For ZnAl4Pd (I422), the biaxial strain in the (100) plane is sought at which the mean nearest-neighbour distance equals 2.642 Å within a tolerance of 0.002 Å. The calculations are done with PBE in VASP 6.6.1. Runs are possible at -1.2, 0, +1.2 and +2.4 %, and at no intermediate or other setting.

Starting at 0 %, the calculation gives 2.622 Å.

With the value too low, the choice of the next setting follows from physics: stretching a crystal usually moves its atoms apart. The run at +2.4 % gives 2.641 Å. The target is thus met within the tolerance, and the search concludes after two runs.